Which of the 10 crystals that contain beryllium has a longitudinal speed of sound of 7.61 km/s? A result within 0.20 km/s is accepted, and the longitudinal speed of sound is obtained for each candidate separately from MACE-MPA-0 calculations in MACE 0.3.16.

For all candidates, the mean atomic mass is known in advance. The values are as follows.

| candidate | structure | mean atomic mass (u) |
|---|---|---|
| BeCd4Se5 | I-4 | 85.4 |
| MgBe2As2 | P-3m1 | 38.4 |
| Be2GeSnSb4 | I-4 | 87.1 |
| ZnBePb2As4 | I-42m | 98.6 |
| Be3CdO4 | I-42m | 25.4 |
| MgBe3O4 | Amm2 | 14.4 |
| Zn2BeHgTe4 | Pm | 106.3 |
| ZnBeSi2As4 | I-42m | 53.8 |
| BeHg2Te3 | P3m1 | 132.2 |
| VBeN2 | P6_3/mmc | 22.0 |

For crystals that contain beryllium, earlier results indicate that the longitudinal speed of sound is mostly lower where the mean atomic mass is higher. This trend is used in choosing the next candidate. The search is begun with ZnBePb2As4, for which 3.64 km/s is obtained. A value below the target calls for a crystal with a lower mean atomic mass. The choice falls on VBeN2 (22.0 u), which yields 8.78 km/s. A straight-line estimate gives a mean atomic mass of approximately 39.4 u for the target. Of the candidates left, MgBe2As2 lies nearest, at 38.4 u, and a value of 5.80 km/s is found. Drawing a straight line through the two most recent results places the target near a mean atomic mass of 28.4 u. The candidate closest to this is Be3CdO4 (25.4 u), which yields 7.56 km/s. This crystal is therefore the one sought, and the search is ended.